I wanted to find the pressure at which NaZn2TlF6 (Pmm2) has a density of 5.733 g/cm³, give or take 0.030 g/cm³, and used SevenNet-0 in SevenNet 0.13.0 to get there. My runs are limited to 0, 2.5, 5 and 7.5 GPa, with nothing in between.

First I tried 0 GPa. That gives 5.531 g/cm³. The result so far is too low, and pressure raises the density. That points to 2.5 GPa, and the run there gave 5.738 g/cm³. Since this is within the tolerance, I ended the search here.